Which of 10 crystals that contain titanium has a density of states near the Fermi level of 0.363 states/eV per atom, within 0.030 states/eV per atom? To find out, the density of states near the Fermi level is calculated with r2SCAN-L in VASP for one candidate at a time. For every candidate the mean nearest-neighbour distance is already known from earlier calculations. The table below collects these values.

\begin{tabular}{lr}
\hline
candidate & mean nearest-neighbour distance (Å) \\
\hline
TiTa2Mo3 (P4/mmm) & 2.7754 \\
Ti2NiW (P4/mmm) & 2.6733 \\
TiTaCN (Pmm2) & 2.2053 \\
Hf3TiN4 (Pmmm) & 2.2186 \\
TiPt (R-3m) & 2.7586 \\
HfTi2N (Cmmm) & 2.1146 \\
TiNb2Si2 (P4/mbm) & 2.5139 \\
Ti3In (Cu3Au type) & 2.9392 \\
Ti3Al (Cu3Au type) & 2.8539 \\
TiTa3N4 (P-6m2) & 2.2024 \\
\hline
\end{tabular}

Among crystals that contain titanium, a larger mean nearest-neighbour distance has mostly gone together with a higher density of states near the Fermi level in earlier results, and the search makes use of this.

We begin with Ti2NiW, which gives 0.919 states/eV per atom. With the last value too high, Hf3TiN4 is taken next, as its mean nearest-neighbour distance (2.2186 Å) is smaller. The calculation yields 0.359 states/eV per atom. With this result inside the tolerance, the search among the crystals stops here.